I went looking among 12 crystals that contain antimony for one with an effective hole mass of 0.65 mₑ (tolerance 0.03 mₑ), running GPAW 26.7.0 with PBEsol on one candidate after another. The crystal structures I started from were relaxed with PBE.

From earlier calculations, the band gap of each candidate is already known:

| candidate | band gap (eV) |
|---|---|
| NbSbTe5 (Pm) | 0.54 |
| Al2Ga4Sb2AsP3 (Cm) | 0.38 |
| Rb3BiSbCl9 (P3m1) | 2.66 |
| Al5GaSb6 (P3m1) | 0.55 |
| Al3Ga2Sb2As3 (Cm) | 0.41 |
| Sc2BiSbTe4Se2 (Pm) | 0.37 |
| Al5Sb2As2P (Imm2) | 0.55 |
| Na3BiSbCl9 (P3m1) | 2.43 |
| PbSbAsO6 (P312) | 1.86 |
| Al4SbAs2P (Amm2) | 0.62 |
| GaBSbAs (R3m) | 0.63 |
| Ru2Sb2TeS (P2_1) | 0.71 |

I chose with one rule in mind: for crystals that contain antimony, earlier results show the band gap and the effective hole mass mostly rise together, so a larger band gap points to a larger effective hole mass.

I started with Rb3BiSbCl9, whose effective hole mass came out at 1.15 mₑ. Too high. Next I took PbSbAsO6, whose band gap is smaller (1.86 eV), and got 0.66 mₑ. That makes this the crystal I was after, matching 0.65 mₑ closely enough.